# Finding the biaxial strain in the (010) plane at which TaNbN2 (Cm) reaches a target volume per atom

To answer at which biaxial strain in the (010) plane the volume per atom of TaNbN2 (Cm) reaches 13.119 Å³ within 0.010 Å³, runs with PET-OMat-S in UPET 0.3.1 are carried out. Only the settings -3, -2, -1 and 0 % were available for the runs.

At -2 %, the first run yields 13.025 Å³. It is known that stretching a crystal usually gives it more volume. With the present value too low, the next run therefore uses 0 %, which yields 13.210 Å³. A straight line through the last two runs reaches the target at about -1.0 %. The nearest available setting is -1 %, and it gives 13.120 Å³. This is within the tolerance, so the search ends here.